Locating the pressure at which Sr2ZrTiO6 (I4/m) reaches a set change in volume per atom

The aim is to find the pressure at which Sr2ZrTiO6 (I4/m) has a change in volume per atom of -2.422 %, to within 0.200 %. Calculations use PBE in GPAW 26.7.0. We can run the calculation at 2, 4, 6 and 8 GPa, but not at any other setting.

At 6 GPa, the first result is -3.532 %. This is too low, and one run does not show which way to go. A second run at 2 GPa gives -1.251 %. From the last two runs, a linear estimate gives 4.1 GPa. At 4 GPa, the closest available setting, the result is -2.424 %. The result is close enough to -2.422 %, and no further runs are needed.